## Finding the pressure that gives MgCd2S3 (P6_3mc) a chosen density

At which pressure does the density of MgCd2S3 (P6_3mc) reach 4.17 g/cm³, to within 0.02 g/cm³? Calculations with r2SCAN in VASP 6.6.1 are used to find out. A run may be requested at 0, 1.5, 3, 4.5 and 6 GPa, but not at any other setting.

A first calculation at 0 GPa yields 3.90 g/cm³.
The value so far is too low. Since pressure raises the density, the next setting to try is 3 GPa, which gives 4.08 g/cm³.
From the last two runs, a linear estimate places the target near 4.5 GPa. The run at 4.5 GPa, the nearest available, yields 4.16 g/cm³.
The result falls within the tolerance, so no further runs are needed. In all, three runs were made.